For Al2AsP (R3m), the density is to be brought to 3.12 g/cm³, within 0.01 g/cm³, by choice of strain along [0001] under uniaxial stress. Each run is a calculation with PBEsol in VASP 6.6.1. The calculations are restricted to the settings -3, -1.5, 0, +1.5 and +3 %.

First run: −1.5 %, result 3.09 g/cm³. The current result is too low. It is known that stretching a crystal usually lowers its density. The search therefore moves to −3 %, which yields 3.12 g/cm³. The deviation from the target 3.12 g/cm³ is within the tolerance. The search ends here.